For CaSnB2O6 (R-3), the goal is a density of 4.011 g/cm³ within 0.020 g/cm³, and the pressure that gives it is sought through PET-OMat-S calculations in UPET 0.3.1. The available settings were limited to 0, 3, 6 and 12 GPa.

At 12 GPa, the first run yields 4.404 g/cm³. With the value too high, the choice of the next setting follows from the fact that pressure raises the density. It is 6 GPa, with a result of 4.226 g/cm³. The last two runs, joined by a straight line, point to about -1.2 GPa. The run is made at 0 GPa, the nearest available setting, with a result of 4.022 g/cm³. Here the target of 4.011 g/cm³ is met within the tolerance, after three runs in total.